A search of crystals that contain indium for a chosen estimated Vickers hardness

The question is which of 12 crystals that contain indium has an estimated Vickers hardness of 3.45 GPa, within 0.10 GPa. The estimated Vickers hardness is calculated with PET-OMat-S in UPET 0.3.1, one candidate at a time.

The following table gives, for each candidate, the volume per atom obtained in earlier calculations.

```
candidate,structure,volume per atom (Å³)
GaInBP3,Imm2,19.0
Ga2In2As3N,Pm,22.9
AlIn2As3,I-4m2,27.4
Al3Ga2In3As6P2,Pm,25.0
In2BSbAs2,Imm2,25.3
Ga2InAs3,Imm2,25.7
Al4InSb5,R3m,31.4
Al4In4Sb5As3,Pmm2,30.5
Al5InP6,P3m1,21.7
In3Sb2P,I-4m2,33.0
In4SbPN2,Cm,22.9
Al5GaIn2As8,Imm2,25.0
```

Within crystals that contain indium, previous results suggest that a larger volume per atom usually comes with a lower estimated Vickers hardness, so the volume per atom serves as a guide.

Starting with GaInBP3, the calculation gives 7.42 GPa.

That is too high, so a crystal with a larger volume per atom is chosen next: In3Sb2P, whose volume per atom is 33.0 Å³. It gives 3.36 GPa.

The value is close enough to the target of 3.45 GPa, so the search ends with this crystal.